Exercise: adjusting the biaxial strain in the (001) plane to set the in-plane stress of Al4CoNi3 (Im-3m)

At what biaxial strain in the (001) plane does the in-plane stress of Al4CoNi3 (Im-3m) reach -0.793 GPa, to within 0.200 GPa? We answer this with calculations using PBEsol in the unnamed plane-wave code. The runs are restricted to -1, -0.5, +0.5 and +1 %, and no other settings can be used.

Starting at +0.5 %, we obtain 0.784 GPa.
At this stage the value is too high. We know that more stretching needs more tensile stress, so we move to -0.5 % and obtain -0.680 GPa.
As this falls within the tolerance, we stop the search, having made two runs in total.